Finding a crystal with a wanted bulk modulus among crystals that contain hafnium

We search 8 crystals that contain hafnium for a bulk modulus of 200.39 GPa, within 3.00 GPa. Candidates are calculated one by one with PET-MAD-S 1.6 in UPET 0.3.1. We already know the formation energies from earlier calculations. They are:

```
candidate          formation energy (eV/atom)
ZrHf3N4 (I4/mmm)                      -1.9284
ZrHfNbN3 (P3m1)                       -1.6838
HfSiGe3SnN8 (Pm)                      -0.4571
HfNb2C (P6_3/mmc)                     -0.4348
HfRu (CsCl type)                      -0.8760
HfNbP2 (P-3m1)                        -1.1554
Hf2SnN4 (Imma)                        -1.1993
Hf2WMoN4 (P-6m2)                      -1.0255
```

A guide for crystals that contain hafnium: when the formation energy is higher, the bulk modulus is mostly lower. Earlier results show this.

First comes HfSiGe3SnN8, with a result of 138.94 GPa. This lies below the target. We move to a lower formation energy and pick Hf2SnN4 (-1.1993 eV/atom). It gives 200.77 GPa. So this crystal is the one. The search took two runs.